## Finding a crystal with a target mean nearest-neighbour distance among crystals that contain gold

I looked for a crystal among 10 crystals that contain gold whose mean nearest-neighbour distance is 2.90 Å to within 0.02 Å, computing one at a time with PET-OMAD-S in UPET. Each candidate's mean atomic mass is known in advance:

\begin{tabular}{lrr}
\hline
candidate & structure & mean atomic mass (u) \\
\hline
In2Au3SnBi3 & P3m1 & 174 \\
Ag2Au & Cmcm & 138 \\
In7CuAu4 & P-43m & 138 \\
Cu4Au & R-3m & 90 \\
CuAu3 & Cu3Au type & 164 \\
NaAuRe2O8 & I-4 & 60 \\
CoNi2AuSi4 & Pm & 61 \\
BaAuAs & P6\_3/mmc & 136 \\
NaAu4Sb2 & R-3m & 151 \\
V8Au & I4/mmm & 67 \\
\hline
\end{tabular}

For crystals that contain gold, previous calculations show mean atomic mass and mean nearest-neighbour distance mostly rising together: a higher mean atomic mass, a larger mean nearest-neighbour distance. The choice follows from that.

1. CoNi2AuSi4 goes first and gives a mean nearest-neighbour distance of 2.29 Å.
2. As the value fell short of the target, Ag2Au, whose mean atomic mass is higher at 138 u, was calculated next and gave 2.85 Å.
3. A linear estimate from the last two points gives a mean atomic mass of about 145 u. NaAu4Sb2 (151 u) is nearest and gives 2.82 Å.
4. That went against the rule of thumb: NaAu4Sb2 is further from the target, so more than the mean atomic mass matters. As the value fell short of the target, CuAu3, whose mean atomic mass is higher at 164 u, was calculated next and gave 2.81 Å.
5. CuAu3 breaks the rule of thumb and moves away from the target. The mean atomic mass isn't everything. As the value fell short of the target, In2Au3SnBi3, whose mean atomic mass is higher at 174 u, was calculated next and gave 2.89 Å.

This crystal fits, so the search stops.